### Determination of the strain along [010] under uniaxial stress at which Hf4SO7 (P1) attains a specified volume per atom

Calculations with SevenNet-l3i5, carried out in SevenNet, were used to determine the strain along [010] under uniaxial stress at which the volume per atom of Hf4SO7 (P1) equals 12.25 Å³ within 0.01 Å³. The search is restricted to the computed settings, namely -2, -1, 0 and +1 %.

The search begins at -1 %, where the result is 12.14 Å³. As stretching a crystal usually gives it more volume, and the value obtained so far was too low, the search continued with +1 %. The result was 12.25 Å³. The result is close enough to 12.25 Å³, so no further runs are needed. The search took two runs.